We want to find the biaxial strain in the (100) plane at which the strain normal to the plane of WP2 (Cmc2_1) reaches -0.60 %, within 0.06 %. To answer this, we run PBE calculations in VASP. For this question, results are available only for -1, -0.5, +0.5 and +1 %.

We start with -1 % and obtain 0.65 %.

The result is too high. Physics helps with the next choice here: a crystal that is stretched in a plane usually gets thinner across it. Following this, we move to +0.5 %, which gives -0.32 %.

By a linear estimate through the last two runs, the target lies near +0.93 %. The run at +1 %, the nearest available setting, gives -0.63 %.

This value is close enough to the target, so the search is finished.